Crystals of space group Cm screened for band gap

The question is which of 9 crystals of space group Cm has a band gap of 1.33 eV, within 0.06 eV. I calculated the band gap for one candidate at a time, with PBE+D4 in CP2K. The crystal structures had been relaxed beforehand with PBE, a different method from the one used here. The mean atomic mass is already known for each candidate. Here it is:

```
candidate    mean atomic mass (u)
Al4SbAsP2                      46
Al4InAs2P3                     47
Al2Ga5InAs8                    70
Al2Ga5InN8                     39
Cs2Na2Sb2O5                    58
Ga3InO6                        42
Al2Ga5InP8                     48
Ga4In4As3P5                    70
Al4Ga4As3P5                    48
```

Earlier results for crystals of space group Cm show that those with a higher mean atomic mass mostly have a smaller band gap. I used that to choose among the candidates. The first candidate is Ga3InO6. Its band gap comes out as 1.58 eV. The result is above the target. I moved to a crystal with a higher mean atomic mass, Al4InAs2P3 with 47 u. It comes out at 1.31 eV. That matches the target of 1.33 eV. The search ends with this crystal, after two runs.